Which of these 13 crystals that contain barium has a maximum zone-centre phonon frequency without LO shift of 199 cm⁻¹, within 30 cm⁻¹? We calculate the maximum zone-centre phonon frequency without LO shift for one candidate at a time, using r2SCAN in VASP. The mean atomic mass is already known for every candidate. Here it is:

```
candidate  structure  mean atomic mass (u)
Ba2TiPbO6       P4mm                    63
Ba2SeS        P4/mmm                    96
BaGe2      CdI2 type                    94
Ba3AsN         Pm-3m                   100
BaCN2           R-3m                    44
BaSr2O3        P-3m1                    60
BaAgBi      P6_3/mmc                   151
Ba3P        P6_3/mcm                   111
Ba2TlPCl2      P-6m2                    97
Ba2BiAsO6      Fm-3m                    65
BaSe3        P-42_1m                    94
BaPd2Bi2      P4/mmm                   154
Ba2CdWO6       Fm-3m                    67
```

Earlier results tell us something useful about crystals that contain barium: when the mean atomic mass is higher, the maximum zone-centre phonon frequency without LO shift is mostly lower. This guides which candidate we pick. The first candidate is Ba2SeS, which gives 151 cm⁻¹. The value is below the target. We move to a lower mean atomic mass and pick BaGe2, with 94 u, which gives 212 cm⁻¹. So this is the crystal we were looking for, and the search stops here after two runs.